## Searching among crystals that contain indium for a crystal with a chosen band gap

This search looks among 10 crystals that contain indium for a band gap of 1.8 eV within 0.1 eV. Each candidate is calculated in turn with r2SCAN0 in VASP. Before these calculations, all structures were relaxed with r2SCAN.

Below, each candidate is listed with its known mean atomic mass.

<table>
<tr><th>candidate</th><th>structure</th><th>mean atomic mass (u)</th></tr>
<tr><td>VInO4</td><td>Cmcm</td><td>38</td></tr>
<tr><td>Y6ScInN8</td><td>P2/m</td><td>50</td></tr>
<tr><td>Ga5InP6</td><td>P3m1</td><td>54</td></tr>
<tr><td>Sc2InN3</td><td>P-3m1</td><td>41</td></tr>
<tr><td>AlIn2N3</td><td>Imm2</td><td>50</td></tr>
<tr><td>In5Sb2As2P</td><td>R3m</td><td>100</td></tr>
<tr><td>Al2GaIn5Te8</td><td>C2</td><td>107</td></tr>
<tr><td>Al2GaInSb4</td><td>P-4m2</td><td>91</td></tr>
<tr><td>Al2In4SbP5</td><td>Cm</td><td>66</td></tr>
<tr><td>GaIn4Sb5</td><td>I-4</td><td>114</td></tr>
</table>

Guiding the choice is a rule from earlier results for crystals that contain indium: as mean atomic mass rises, band gap mostly falls.

1. The search begins with Ga5InP6, which gives 2.9 eV.
2. Since the result is above the target, Al2In4SbP5 is chosen next for its higher mean atomic mass of 66 u. Its result is 1.8 eV.

The search is complete after two runs, since this crystal meets the target.